This search targets a volume per atom of 18.01 Å³ (within 0.02 Å³) for NbMoAs4 (Cm), varying the strain along [010] under uniaxial stress. All runs use PBE in VASP. Runs can be performed at -1.2, 0, +1.2 and +2.4 %, but not at any intermediate setting.

A first run at 0 % gives 17.81 Å³. The result so far is too low. Since stretching a crystal usually gives it more volume, we move to +2.4 %, which gives 18.02 Å³. This is within the tolerance, so the search ends here after two runs. By interpolation, the setting for exactly 18.01 Å³ is close to +2.29 %.